We have 10 crystals that contain lead. We want one with a longitudinal speed of sound of 3.183 km/s, give or take 0.060 km/s. Each candidate is calculated in turn with PBEsol in VASP 6.6.1.

The mean nearest-neighbour distance of every candidate is known from earlier calculations. Here they are.

| candidate | mean nearest-neighbour distance (Å) |
|---|---|
| MgPb2SeS2 (P-3m1) | 2.8312 |
| SrPb (Cmcm) | 3.2617 |
| MgPbSe2 (P4/mmm) | 2.9220 |
| Pb4TeSe3 (Pm-3m) | 3.0997 |
| Pb4TeSeS2 (C2/m) | 3.0038 |
| LiGaPb2O6 (P-31m) | 2.0591 |
| SnPb4Se5 (I4/mmm) | 3.0147 |
| HfTiPb2O6 (R3m) | 2.0613 |
| Pb5Te4Se (R-3m) | 3.1721 |
| SnPb4Te5 (I4/mmm) | 3.1892 |

We know something from earlier results. In crystals that contain lead, the longitudinal speed of sound is mostly lower when the mean nearest-neighbour distance is larger. The search uses this.

Starting with Pb4TeSe3, we obtain 3.264 km/s.

Too high. The next choice is Pb5Te4Se, whose mean nearest-neighbour distance is larger, at 3.1721 Å. Its result is 3.161 km/s.

The target was 3.183 km/s. This crystal meets it, so the search stops here.